### Control of the lattice parameter c of Al2Mo (I4_1/amd) through the pressure

This section determines the pressure at which Al2Mo (I4_1/amd) has a lattice parameter c of 23.851 Å, to within 0.010 Å, using PBE calculations in Quantum ESPRESSO 7.5. I could run the calculations only at the following settings: 0, 2, 4 and 6 GPa.

I began at 0 GPa, which gave 24.042 Å.

It is known that pressure usually shortens the lattice parameters. Because the current value was too high, this pointed to 2 GPa as the next setting, and the run there gave 23.944 Å.

A straight line through the last two runs reaches the target at about 3.9 GPa. The nearest available setting is 4 GPa, and it gave 23.850 Å.

Since this value lies within the tolerance, no further runs were needed, and the search took three runs in total.